Target: a strain normal to the plane of −1.8 % for VSn2Te3Se3 (P3m1), within 0.2 %. Variable: biaxial strain in the (0001) plane. Method: PBE+D3(BJ) in VASP. Runs are available only at -1.6, -0.8, +0.8 and +1.6 %.

Run 1 at −1.6 % yields 1.9 %. Current result: too high. Because a crystal that is stretched in a plane usually gets thinner across it, the search moves to +0.8 %. Result: −0.9 %.

The last two runs, joined by a straight line, put the target near +1.57 %. The run at +1.6 %, the closest setting available, gives −1.7 %. The result lies within tolerance. Total: three runs.